We want the pressure at which Pt2Si (I4/mmm) has a volume per atom of 15.11 Å³, within 0.03 Å³. The calculations for this are done with PBEsol in GPAW. The available settings are 0, 2, 4, 6 and 8 GPa, and runs can only be done at these values.

Our first run is at 6 GPa. It gives 14.99 Å³. So far the value is too low. Here some physics helps: pressure lowers the volume per atom. Following that, we try 4 GPa and get 15.11 Å³. We have hit the target of 15.11 Å³ closely enough, so no more runs are needed. In total the search took two runs.